**Matching the Fermi velocity of Cu2AgAu (Pmm2) to a target through the biaxial strain in the (001) plane**

Question: which biaxial strain in the (001) plane gives Cu2AgAu (Pmm2) a Fermi velocity of 9.34 ×10⁵ m/s, to within 0.02 ×10⁵ m/s? Runs with VASP at the PBEsol level settle it. The calculations are limited to -1, -0.5, 0, +0.5 and +1 %.

A first calculation at 0 % yields 9.40 ×10⁵ m/s.

That is too high, and one run does not show which way to go, so a second run follows at +1 %. It gives 9.29 ×10⁵ m/s.

A linear estimate from the last two runs puts the target at about +0.55 %, so we run the closest setting, +0.5 %, and get 9.33 ×10⁵ m/s.

This lies close enough to the target of 9.34 ×10⁵ m/s, and the search is complete after three runs.